I want to find the biaxial strain in the (001) plane at which SrCaTiMnO6 (Pmmm) has a mean nearest-neighbour distance of 2.0488 Å, within 0.0010 Å. For this I use PBEsol in Quantum ESPRESSO. Runs are possible at -1.5, -0.75, 0, +0.75 and +1.5 %, and at no other settings.

Starting at 0 %, I find 2.0422 Å. The value so far is too low. Since stretching a crystal usually moves its atoms apart, I move to +0.75 %, which gives 2.0463 Å. A linear estimate based on the last two runs points to about +1.21 %. At +1.5 %, the nearest available setting, the result is 2.0489 Å. This is close enough to the target of 2.0488 Å, and the search ends after three runs.